Using MS2 as run in VASP 6.6.1, calculations are performed for CaMg2Sb2 (P-3m1) at several values of the biaxial strain in the (0001) plane until its in-plane stress lies within 0.2 GPa of 1.5 GPa. Only the settings -1.5, -0.75, +0.75 and +1.5 % are available for the runs.

As a starting point, a run at −1.5 % yields −1.6 GPa. So far the value is too low. Since more stretching needs more tensile stress, the next setting should lie on the side that corrects this, and −0.75 % was chosen. It gave −0.8 GPa. Drawing a straight line through the last two runs places the target near +1.41 %. The closest setting that can be used is +1.5 %, and there the result is 1.4 GPa. This result lies close enough to the target, so no further runs are needed.